Which biaxial strain in the (001) plane brings the density of La2AlGaO6 (C2/m) to 7.03 g/cm³ within 0.01 g/cm³? LDA runs in VASP 6.6.1 decide it. Runs are possible only at -1, -0.5, 0, +0.5 and +1 %.

Start at +0.5 %, giving 7.08 g/cm³.

Value too high. Because stretching a crystal usually lowers its density, the search moves to +1 %. Result: 7.03 g/cm³.

This is within tolerance, and the search ends after two runs.